**Finding the strain along [1-100] under uniaxial stress that gives CrFeB4 (P-6m2) the wanted transverse strain**

We want to find the strain along [1-100] under uniaxial stress that brings the transverse strain of CrFeB4 (P-6m2) to 0.47 %, within 0.04 %. The transverse strain is calculated with PET-OMat-S, using UPET. Calculations can be run only at the following settings: -2, -1, +1 and +2 %.

The first run, at +1 %, gives −0.22 %.

The value so far is too low. Since a crystal that is stretched in one direction usually shrinks across it, the next run moves to −2 %, which gives 0.47 %.

That is within the accepted range of the target, so the search finishes here.